Finding the share of Ag replaced by Li that gives AgBr (rock salt) a desired lattice parameter a

To find out which share of Ag replaced by Li gives AgBr (rock salt) a lattice parameter a of 5.68 Å, within 0.01 Å, we carry out a series of PET-OMAD-S calculations in UPET 0.3.1. Calculations are available only at the following settings: 0, 25, 75 and 100 %.

The first run, at 25 %, gives 5.65 Å. Being below the target, this result calls for a second run to find the trend. At 75 % we obtain 5.53 Å.

That moved away from the target. The next run is therefore on the other side, at 0 %, and gives 5.68 Å. This is close enough to 5.68 Å to end the search, which took three runs in total.